**Which of the crystals of space group Imm2 has the wanted band gap?**

Which of 12 crystals of space group Imm2 has a band gap of 1.9 eV, within 0.1 eV? We calculate the band gap for one candidate at a time with mBJ in VASP. Before these calculations, all structures were relaxed with r2SCAN. We already know the mean atomic mass of each candidate, collected in the table below.

```
candidate    mean atomic mass (u)
BaSrPb2O6                    73.5
ScGeBiTe2S2                  92.3
GaBiTeS2                     94.1
GaIn2P3                      65.4
Si2SnPbO8                    42.5
Zn5SeS4                      53.4
Mg4Cd3O7                     39.0
MgCd2SeS2                    65.4
Al2InAs3                     65.6
AlIn2Sb3                    103.7
NaLaZr2O6                    44.0
Al2GaB2As5                   52.0
```

Among crystals of space group Imm2, earlier results indicate that the mean atomic mass and the band gap tend to move in opposite directions. This is used to guide the choice.

The first candidate is MgCd2SeS2, with a band gap of 3.0 eV. Too high, so a higher mean atomic mass is called for. The next choice is ScGeBiTe2S2, at 92.3 u, and it yields 0.0 eV. A linear estimate from the last two results points to a mean atomic mass near 75.3 u. The nearest remaining candidate is BaSrPb2O6, at 73.5 u, which yields 0.5 eV. The last result is too low, which points to a crystal with a lower mean atomic mass. For Al2InAs3, with 65.6 u, we get 1.9 eV. That settles it: this is the crystal the search set out to find.